**Steering the mean nearest-neighbour distance of Co2NiPdO4 (P2/m) with the biaxial strain in the (100) plane**

Which biaxial strain in the (100) plane puts the mean nearest-neighbour distance of Co2NiPdO4 (P2/m) at 1.869 Å, allowing 0.001 Å either way? Runs with PBE in VASP 6.6.1 provide the answer. Runs were possible at a fixed set of values, namely -2.25, -1.5, -0.75 and 0 %.

At 0 %, the first calculation yields 1.887 Å. So far the value is too high. Physics tells us that stretching a crystal usually moves its atoms apart. That points the search toward -1.5 %. The run there gives 1.875 Å. A linear estimate from the last two runs puts the target near -2.25 %. We run at -2.25 %, the nearest setting. The result is 1.869 Å. That is within the tolerance, so the search ends here.

The table that follows sums up the runs, from first to last.

| strain (%) | mean nearest-neighbour distance (Å) |
|---|---|
| 0 | 1.887 |
| -1.5 | 1.875 |
| -2.25 | 1.869 |